Progress on a search of crystals that contain gallium by bulk modulus

Among 12 crystals that contain gallium, we want one with a bulk modulus of 169 GPa, accepting a deviation of up to 5 GPa. The candidates are run one by one with PBE in the unnamed code.

Below are the values of volume per atom for all candidates, as obtained in earlier calculations.

\begin{tabular}{lrr}
\hline
candidate & structure & volume per atom (Å³) \\
\hline
Al2GaAs3 & Imm2 & 23.6 \\
GaCuSeS & Cc & 20.8 \\
GaInO3 & R3m & 12.0 \\
Sc2GaN3 & P3m1 & 13.6 \\
Ga2SbAs & Pmc2\_1 & 26.8 \\
AlGaO3 & C2/m & 10.4 \\
LuGaIn2O6 & P-6m2 & 13.3 \\
BaSrGa4 & Pmmm & 28.0 \\
Al2Ga4As3P3 & Cm & 22.2 \\
Ga3As2P & P3m1 & 22.7 \\
Al2GaTlSb4 & P-4m2 & 32.1 \\
AlGa2In3N6 & C2/m & 11.2 \\
\hline
\end{tabular}

Earlier results for crystals that contain gallium show that those with a larger volume per atom mostly have a lower bulk modulus. We use this to guide the choice of candidates.

The search begins with Al2GaTlSb4, with a bulk modulus of 42 GPa. The target lies higher, so we went to a crystal with a smaller volume per atom: Sc2GaN3, at 13.6 Å³, which gives 138 GPa. That is too low, so the next candidate should have a smaller volume per atom. We chose AlGaO3, whose volume per atom is 10.4 Å³, and it gives 169 GPa. AlGaO3 meets the target with 169 GPa, after three runs.